**Protocol: setting the Debye temperature of PdPt3Bi8 (R-3) through the share of Bi replaced by Sb**

The aim of this experiment is to find the share of Bi replaced by Sb at which PdPt3Bi8 (R-3) has a Debye temperature of 205.1 K, with a tolerance of 4.0 K. The runs use MACE-MPA-0 in MACE. We can perform runs at 12.5, 62.5, 87.5 and 100 %, but at no other settings.

Starting at 12.5 %, the result is 165.2 K.

The starting setting was the most extreme one available, and the value it produced was too low. It follows that the answer must lie among the settings on one side only. The next step therefore takes 62.5 %, with the result 204.4 K. The deviation from the target is now within the tolerance. The search therefore ends after two runs.